### Sn5Se7S3 (Cm): which shear strain between [010] and [100] gave the mean nearest-neighbour distance we were after

The question was at which shear strain between [010] and [100] the mean nearest-neighbour distance of Sn5Se7S3 (Cm) would reach 2.6464 Å, within 0.0010 Å, and we answered it with PBE+D3(BJ) calculations in VASP 6.6.1. Only the settings 0, +2.25, +4.5 and +6.75 % are admissible for the calculations.

At +4.5 %, the starting point, the calculation gave 2.6496 Å. Since the result was too high and one run said nothing about the direction, the next run went at +2.25 %. It came out at 2.6533 Å. Going by a straight line through the two latest results, the target sat at roughly +6.4 %. The closest setting on offer was +6.75 %, which came out at 2.6444 Å. The target, 2.6464 Å, fell between the results for +4.5 % and +6.75 %, two settings right next to each other. Neither result was close enough, so the search stopped there. The best we had was +6.75 %, at 2.6444 Å. Interpolating linearly, we estimated that the target lay at about +5.9 %.

The table below lists every run described above, in the order they were made.

```
strain (%)  mean nearest-neighbour distance (Å)
4.5                                      2.6496
2.25                                     2.6533
6.75                                     2.6444
```